Which of 12 crystals that contain tellurium has a transverse speed of sound of 1.68 km/s, within 0.03 km/s? The transverse speed of sound is calculated for one candidate at a time with PBEsol in GPAW.

Known values of mean atomic mass for all candidates:

| candidate | structure | mean atomic mass (u) |
|---|---|---|
| Tl2Te5 | I4/m | 149.54 |
| LiYTe2 | R-3m | 87.76 |
| PdPt2Te6 | R-3 | 140.24 |
| Ag2SnTe3 | Cmc2_1 | 119.54 |
| NaGa2TlTe4 | I422 | 109.65 |
| Zn2TeS | P-4m2 | 72.60 |
| CsLaTe2 | R-3m | 131.75 |
| ZnCd2Te3 | P3m1 | 112.17 |
| ZnCdTe2 | I-42d | 108.25 |
| Ga2Te5 | I4/m | 111.06 |
| Zn2Cd2Te3Se | P3m1 | 102.17 |
| Zn6TeS5 | P31m | 56.68 |

Earlier results for crystals that contain tellurium show that those with a higher mean atomic mass mostly have a lower transverse speed of sound. This guides the choice of candidates. A first calculation, for Zn2Cd2Te3Se, yields a transverse speed of sound of 1.72 km/s. With the value above the target, ZnCdTe2 is tried next for its higher mean atomic mass of 108.25 u. The result is 1.79 km/s. Against the rule of thumb, ZnCdTe2 moved the result away from the target. Clearly the mean atomic mass is not the only factor, and the search goes on. The next candidate, ZnCd2Te3, has a higher mean atomic mass (112.17 u), as the last result was too high. It gives 1.69 km/s. Since the result falls within the tolerance of the target, this crystal is the answer and the search ends.